At which biaxial strain in the (0001) plane does AlN (wurtzite) reach a volume per atom of 11.3 Å³, within 0.1 Å³? We determine this by PBE calculations with CP2K. No settings other than 0, +1.5, +3 and +4.5 % can be used for a run.

The starting point is 0 %, with a result of 10.6 Å³. Known from physics: stretching a crystal usually gives it more volume. With the current value too low, the search moves to +3 % and obtains 11.1 Å³. A straight line through the last two runs reaches the target at about +4.2 %. The nearest available setting is +4.5 %, which gives 11.3 Å³. The target is reached within the tolerance after three runs, and the search is complete.